At which biaxial strain in the (100) plane does Na2CO3 (C2/m) have a density of 2.300 g/cm³, within 0.008 g/cm³? Calculations with MACE-MPA-0 in MACE provide the answer. The calculations can only be run at the following settings: 0, +1.2, +2.4 and +3.6 %.

A first calculation at 0 % yields 2.395 g/cm³.

Our current result is too high. We know from physics that stretching a crystal usually lowers its density. This points to +2.4 % as the next setting, and the calculation gives 2.318 g/cm³.

The change was in the right direction, yet too small. Going further, to +3.6 %, gives 2.278 g/cm³.

The search therefore ends without a setting that reaches the target within the tolerance. The results for +2.4 % and +3.6 %, which sit next to each other in the range, bracket the target of 2.300 g/cm³, but both lie outside the tolerance. The best we can report is +2.4 %, with 2.318 g/cm³, and a linear interpolation places the target at roughly +2.9 %.

Each run mentioned above appears in the table that follows, in the sequence in which it was carried out.

```
strain (%)	density (g/cm³)
0	2.395
2.4	2.318
3.6	2.278
```